## A crystal with a given mean nearest-neighbour distance among crystals of three elements

The aim is to find, among 13 crystals of three elements, one with a mean nearest-neighbour distance of 2.797 Å ± 0.030 Å. Candidates are calculated one by one with SevenNet-0 in SevenNet 0.13.0. Known values of the mean atomic mass for all candidates:

| candidate | structure | mean atomic mass (u) |
|---|---|---|
| CrMoSi2 | P2_1 | 51 |
| NbMoN2 | Pmm2 | 54 |
| HfZnO3 | R3c | 58 |
| HfTiN2 | Cm | 64 |
| Zr2SeN | R-3m | 69 |
| CaZrO3 | Pnma | 36 |
| Li8TiO6 | R-3 | 13 |
| Mg5HgO6 | P-6m2 | 35 |
| TiNbSi4 | P2_1/m | 42 |
| HgZnTe2 | P3m1 | 130 |
| In2Pt8Te | P4/mmm | 174 |
| ZrVN2 | P4/mmm | 43 |
| ScAgO2 | R-3m | 46 |

In earlier results for crystals of three elements, mean atomic mass and mean nearest-neighbour distance mostly rise together. We pick candidates with this in mind.

We start with Mg5HgO6, which gives 2.084 Å.

Too low. Next is HgZnTe2, whose mean atomic mass is higher at 130 u. The result is 2.732 Å.

This is too low. A crystal with a higher mean atomic mass is next: In2Pt8Te, with 174 u. It gives 2.798 Å.

That is within the tolerance, so this crystal is the one sought. The search took three runs.